This record addresses the following question: which of 14 crystals of the Cu3Au type has an elastic constant C11 of 315.8 GPa, within 9.0 GPa? The elastic constant C11 is calculated for one candidate at a time with LDA in VASP 6.6.1. Values of mean nearest-neighbour distance from earlier calculations are available for all candidates and are shown here.

```
candidate  mean nearest-neighbour distance (Å)
NbZn3                                    2.717
YSn3                                     3.255
LaGe3                                    3.079
LiFe3                                    2.428
InAg3                                    2.892
Ag3Sn                                    2.918
Fe3Au                                    2.588
Al3Rh                                    2.700
InPt3                                    2.809
FeCo3                                    2.395
YPb3                                     3.365
YAl3                                     2.963
Al3Cu                                    2.731
Fe3Ag                                    2.569
```

For crystals of the Cu3Au type, earlier results indicate that mean nearest-neighbour distance and elastic constant C11 mostly move in opposite directions. Candidates with a larger mean nearest-neighbour distance are therefore expected to have a lower elastic constant C11. For LiFe3, the first crystal calculated, the elastic constant C11 is 201.9 GPa. Too low, so the search moves to a smaller mean nearest-neighbour distance. FeCo3, with 2.395 Å, gives 317.4 GPa. As the result falls within the tolerance, this crystal is the one the search was for.